Among 13 crystals of space group Fm-3m that contain oxygen, we look for one whose maximum zone-centre phonon frequency without LO shift comes to 963.1 cm⁻¹ within 10.0 cm⁻¹, calculating the maximum zone-centre phonon frequency without LO shift with SevenNet-0 in SevenNet for one candidate after another. The table below lists the mean atomic mass, already known, for each of the candidates.

| candidate | mean atomic mass (u) |
|---|---|
| HfTiGe2O6 | 46.8 |
| SrZrRu2O6 | 47.7 |
| Ba6SnPbO2 | 118.2 |
| Ba2CaMoO6 | 50.7 |
| Ba2LaPO6 | 54.1 |
| Sr2CuAsO6 | 41.0 |
| Sr2CrPbO6 | 53.0 |
| Mg2HfTiO6 | 37.1 |
| Ba2ZrTaO6 | 64.3 |
| TiSnPb2O6 | 67.7 |
| TaPb2BiO6 | 90.0 |
| Ca2MgSO6 | 23.3 |
| BaSrZr2O6 | 50.3 |

Earlier results for crystals of space group Fm-3m that contain oxygen show that those with a higher mean atomic mass mostly have a lower maximum zone-centre phonon frequency without LO shift. This guides the choice among the candidates.

We begin with Ba2LaPO6, for which the calculation gives 738.4 cm⁻¹. Since the result falls short of the target, we turn to a lower mean atomic mass and take Ca2MgSO6, with 23.3 u, which gives 969.1 cm⁻¹. This meets the target 963.1 cm⁻¹ within the tolerance, and the search among the crystals concludes after two runs.